You wanted to know at which biaxial strain in the (0001) plane InN (wurtzite) has a phonon-limited electron mobility at 300 K normal to the strained plane of 4366.9 cm²/(V s), to within 50.0 cm²/(V s). I ran PBEsol in Quantum ESPRESSO at several settings to find out. Mobilities combine HSE06 bands (VASP) with GGA electron–phonon couplings (Quantum ESPRESSO). Runs are possible at -1.5, 0, +1.5 and +3 % and at no setting in between.

The first run, at 0 %, gave 4524.2 cm²/(V s). The value was above the target, so I added a run at +1.5 % to see the direction. That gave 4276.6 cm²/(V s). Neither of the adjacent settings 0 % and +1.5 % gets within the tolerance, although 4366.9 cm²/(V s) lies between what they give. The best of them is +1.5 %, with 4276.6 cm²/(V s). By linear interpolation the target would be reached at about +1.0 %, which is not one of the available settings.